How to find the biaxial strain in the (001) plane that gives Gd2Sn2O7 (Fd-3m) a wanted density

Using rigid-ion Morse in LAMMPS 22 Jul 2025, we calculate the density of Gd2Sn2O7 (Fd-3m) at several settings of the biaxial strain in the (001) plane, looking for the one that gives 7.789 g/cm³ within 0.020 g/cm³. Runs are available at -4.5, -3, -1.5 and 0 % and at no other settings.

We start at -4.5 % and get 7.955 g/cm³.

A value that is too high can be corrected with some basic physics: stretching a crystal usually lowers its density. So we move to -1.5 %. This gives 7.622 g/cm³.

A linear estimate from the last two runs points to about -3.0 %. The nearest setting available is -3 %, and there the result is 7.787 g/cm³.

That is within the tolerance, and no further runs are needed.